## Which of the crystals that contain fluorine has the wanted volume per atom

The aim is a volume per atom of 14.49 Å³, within 0.20 Å³, among 10 crystals that contain fluorine. Each candidate gets its own PBE+U calculation in VASP 6.6.1.

Candidates and their known mean atomic mass:

| candidate | mean atomic mass (u) |
|---|---|
| Rb3MnF6 (P-1) | 42.53 |
| CoNiCu2F6 (R-3) | 35.87 |
| ScFeF5 (Cmcm) | 27.97 |
| RbKV2F10 (Pmc2_1) | 29.75 |
| NaCdFe2F9 (C2/c) | 32.16 |
| Rb3ZnCo2F9 (Cm) | 40.71 |
| MgFeCuF6 (P321) | 28.63 |
| K4FeCuF8 (P4/mmm) | 30.55 |
| Ba3NiO4F (I4/mcm) | 61.52 |
| CsTiFeF6 (Imma) | 38.96 |

Within crystals that contain fluorine, earlier results mostly pair a higher mean atomic mass with a larger volume per atom. The selection follows this.

1. For CoNiCu2F6, the first candidate, the calculated volume per atom is 11.86 Å³.
2. Too low. Next is Rb3MnF6, which has a higher mean atomic mass (42.53 u), giving 19.39 Å³.
3. The linear estimate from the last two results is a mean atomic mass of about 38.20 u. Of the crystals left, CsTiFeF6, at 38.96 u, is nearest, and it gives 17.25 Å³.

All three runs are done, and the search stops without a crystal that meets the target of 14.49 Å³. By the rule we followed and the values in hand, the mean atomic mass should lie between 35.87 u and 38.96 u. Among the candidates not yet tried, none lies there. Best so far: CoNiCu2F6, with 11.86 Å³.